**Setting the mean nearest-neighbour distance of MnS (rock salt) by variation of pressure**

The question addressed was at what pressure the mean nearest-neighbour distance of MnS (rock salt) would be 2.51 Å, with a tolerance of 0.01 Å. It was answered by a series of PBE calculations in VASP. No settings other than 0, 3, 6 and 12 GPa could be used for the runs.

A first calculation was carried out at 0 GPa and gave 2.54 Å.

The current value was too high, and because pressure usually brings the atoms closer together, the search turned to the side this implied. At 3 GPa the result was 2.51 Å.

The value was within the tolerance, so the search concluded after two runs.